For NbN (WC type), the aim is a work function of 4.011 eV, within 0.006 eV, and the thickness of a film with (11-20) faces needed for it is sought through calculations with PBE in CP2K. Structural relaxation preceded these calculations and was done with PBEsol. Runs could be performed at 4.4, 5.9, 7.3 and 8.8 Å and at no other settings.

A first calculation at 4.4 Å gives 3.759 eV. With the first run placed at the extreme end of the range and its result too low, the search could only move in one direction. 5.9 Å was therefore tried next, giving 3.960 eV. The last step went the right way but not far enough, so the next run is at 8.8 Å, further on. It gives 4.023 eV. With the target bracketed by the runs at 5.9 Å and 8.8 Å, the next choice is 7.3 Å. It gives 4.007 eV. That result is within the tolerance, and no further runs were needed.

Listed below, in order of execution, are all the runs discussed so far.

```
thickness (Å)  work function (eV)
4.4                         3.759
5.9                         3.960
8.8                         4.023
7.3                         4.007
```